I am looking for the biaxial strain in the (100) plane at which the mean nearest-neighbour distance of NbRu2Mo (P4/mmm) comes to 2.7186 Å (within 0.0010 Å), using PBEsol in CP2K. For this question I am limited to the settings -0.75, 0, +0.75 and +1.5 %, and I cannot place runs between them.

I started at -0.75 %, which gives 2.6954 Å.
The value so far was too low. Since stretching a crystal usually moves its atoms apart, I moved to 0 %, on the side this points to, and obtained 2.7049 Å.
A straight line through the last two runs reaches the target at about +1.08 %. The nearest available setting is +0.75 %, which gives 2.7135 Å.
Drawing a straight line through the last two results, I estimate the target at roughly +1.19 %. I ran the closest available setting, +1.5 %, and got 2.7184 Å.
That is close enough to the target of 2.7186 Å, and the search ends here.